Which of 12 crystals that contain carbon reaches an effective electron mass of 0.611 mₑ, within 0.020 mₑ? Each candidate is calculated in turn with HSE06 in the unnamed code. The following table gives, for each candidate, the band gap obtained in earlier calculations.

| candidate | structure | band gap (eV) |
|---|---|---|
| YGaCO | P6_3mc | 2.492 |
| MgBeC | half-Heusler | 1.664 |
| YScCO | P6_3mc | 2.163 |
| SiC | zinc blende | 2.223 |
| HgCN2 | R-3m | 1.778 |
| ZnCN2 | R-3m | 3.473 |
| Mg2C | antifluorite | 1.399 |
| GeC | zinc blende | 2.384 |
| Cu4SeC4S3N4 | R3m | 3.404 |
| CdHgC2N4 | P-3m1 | 2.147 |
| MgZn3C4N8 | R-3m | 3.397 |
| Hf2CN4 | P-3m1 | 3.532 |

In crystals that contain carbon, as earlier results show, the effective electron mass mostly rises with the band gap, being larger where the band gap is larger, and the choice follows this.

The first candidate is MgZn3C4N8, with an effective electron mass of 0.590 mₑ.

This result is too low, so a crystal with a larger band gap is taken next: ZnCN2, with a band gap of 3.473 eV. It gives 0.620 mₑ.

This crystal matches the target, and the search ends here.